For Al5GaN6 (Cm), we search for the biaxial strain in the (010) plane at which the mean nearest-neighbour distance equals 1.902 Å within 0.001 Å. All runs use CHGNet 0.3.0 in the chgnet package. Only -1.5, -1, -0.5 and 0 % are available as settings for the runs.

The first run, at 0 %, gives 1.905 Å.

The current result is too high. We use the fact that stretching a crystal usually moves its atoms apart and choose −1 % as the next setting. This run gives 1.898 Å.

The linear estimate from the last two runs points to about −0.43 %. We run at −0.5 %, the closest available setting, and obtain 1.902 Å.

This matches the target 1.902 Å within the tolerance, so no further run is needed. The search uses three runs.

The table lists every run described above, in the order in which we make them.

| strain (%) | mean nearest-neighbour distance (Å) |
|---|---|
| 0 | 1.905 |
| −1 | 1.898 |
| −0.5 | 1.902 |